**Which pressure gives NbP (I4_1md) the wanted density**

Search over the pressure for NbP (I4_1md), target density 6.37 g/cm³, tolerance 0.01 g/cm³. Method PBE, program CP2K. Settings that can be run are limited to 0, 2, 4 and 6 GPa.

The first calculation, at 2 GPa, yields 6.44 g/cm³. The value is too high. Pressure raises the density, so the search moves to 0 GPa, which gives 6.37 g/cm³. That meets the target 6.37 g/cm³ within tolerance. Search stopped after two runs.